### Matching a target band gap within crystals that contain aluminium

Question: which of 12 crystals that contain aluminium reaches a band gap of 1.52 eV, within 0.10 eV? I answer it one calculation at a time, with HSE06@PBE in GPAW 26.7.0. The geometries come from an earlier PBEsol relaxation. I already have the mean atomic mass for each candidate. It is listed here:

```
candidate	mean atomic mass (u)
ZnAlGaO4 (Imma)	32.3
AlGa4Sb5 (I-4)	91.5
AlAgS2 (P3m1)	49.7
Al3Ga2As5 (C2)	59.5
Al3Ga2InN6 (P1)	34.9
Sr3AlN3 (P6_3/m)	47.4
Al2GaIn2Sb5 (C2)	96.2
Al2BP3 (P3m1)	26.3
ZnAlInO4 (R3m)	38.7
Al2InSb3 (Imm2)	89.0
Al2InP2N (I-4m2)	40.8
La3Al3N2O6 (Cm)	44.4
```

I rely on a trend seen in earlier results for crystals that contain aluminium: a higher mean atomic mass usually means a smaller band gap.

Starting with ZnAlGaO4: 5.03 eV. The result is above the target, so the next pick has a higher mean atomic mass. That is Al2GaIn2Sb5, with 96.2 u, and it gives 1.15 eV. The last two results, joined by a straight line, point to a mean atomic mass of about 90.1 u. I pick Al2InSb3, at 89.0 u, and get 1.49 eV. This is the crystal I was looking for.